The effective electron mass of crystals that contain indium and the search for a target value

The aim is to find which of 10 crystals that contain indium has an effective electron mass of 0.063 mₑ, within 0.010 mₑ. The effective electron mass is calculated for one candidate at a time with RPBE in GPAW. The crystal structures had been relaxed with PBE before these calculations. Earlier calculations provide the band gap of each candidate, as listed below.

| candidate | band gap (eV) |
|---|---|
| Al3InO6 (Cm) | 2.642 |
| CsInTeSe (Fmmm) | 1.558 |
| GaInN2 (Cm) | 0.419 |
| Li2In2SiGe3O12 (P1) | 2.823 |
| Ga3In4BN8 (Pm) | 0.360 |
| Ga3InO6 (Cm) | 1.444 |
| Sc2InN3 (Immm) | 1.221 |
| AlInO3 (R32) | 2.420 |
| AlGaInP3 (Cm) | 1.611 |
| Al2In4AsP5 (Pm) | 0.909 |

For crystals that contain indium, earlier results show that a larger band gap mostly goes with a larger effective electron mass, and the choice of candidates followed this trend.

Starting with Al3InO6, the calculated effective electron mass is 0.346 mₑ.

Since the value is too high, the next candidate is Al2In4AsP5, with a smaller band gap of 0.909 eV. Its result is 0.095 mₑ.

A straight line through the last two results suggests a band gap near 0.688 eV. Of those remaining, GaInN2 (0.419 eV) is closest, and it gives 0.059 mₑ.

This crystal is therefore the one the search was looking for.